**Selection among crystals that contain calcium of a crystal with a prescribed density**

A density of 5.96 g/cm³, within 0.10 g/cm³, is to be found among 14 crystals that contain calcium. Calculations with SevenNet-0 in SevenNet are carried out for one candidate at a time. Values of the mean atomic mass, known beforehand for every candidate, are collected in the following table.

```
candidate,structure,mean atomic mass (u)
CaAlAsO,P6_3mc,39
Ca2TaSnO6,P4/mmm,48
Ca2WTeO8,I-4,43
CaCdC2O6,R-3,27
CaSn3,Cu3Au type,99
Ca3Zr3Sn2C2,P-4m2,66
CaMgO2,Imma,24
CaMg2CdSe4,Cm,65
Ca2Eu2As2O,I4/mmm,79
Ca2ScVO6,I4/m,27
CaCdH2Cl2O2,P3m1,32
CaBe3O4,Amm2,16
Ca2FeSbO6,P4/mmm,35
Cs2CaV4O12,P4/mmm,37
```

In earlier results for crystals that contain calcium, the density mostly rises with the mean atomic mass, a higher mean atomic mass going with a higher density. This trend guides the selection.

As the first candidate, CaAlAsO is taken. Its density comes out as 3.42 g/cm³. Since the value falls short of the target, a candidate with a higher mean atomic mass is chosen, namely CaSn3 (99 u). The calculation yields 6.01 g/cm³. The target of 5.96 g/cm³ is met within the tolerance, and the search among the crystals ends here.